# Data for NaF (rock salt): volume per atom against pressure

Calculations with PBEsol in SIESTA 5.4.2 were used to determine the pressure at which the volume per atom of NaF (rock salt) reaches 11.98 Å³, within 0.06 Å³. No settings other than 0, 1.5, 3 and 4.5 GPa were considered in the calculations.

The search is started at 0 GPa, where 12.51 Å³ is obtained.

The next run used 1.5 GPa, which gave 12.15 Å³. This setting was chosen on the side indicated by physics, since pressure lowers the volume per atom and the preceding value was too high.

The direction of the last step was correct, but the step was too small. A run at 3 GPa, further in the same direction, gives 11.85 Å³.

Although 11.98 Å³ is bracketed by the results for 1.5 GPa and 3 GPa, which are neighbouring settings, neither result is close enough to it. No finer setting is available. The best result is 11.85 Å³, for 3 GPa, and linear interpolation puts the target at about 2.3 GPa.

A complete record of the runs, arranged in the order in which they were made, is given in the table below.

| pressure (GPa) | volume per atom (Å³) |
|---|---|
| 0 | 12.51 |
| 1.5 | 12.15 |
| 3 | 11.85 |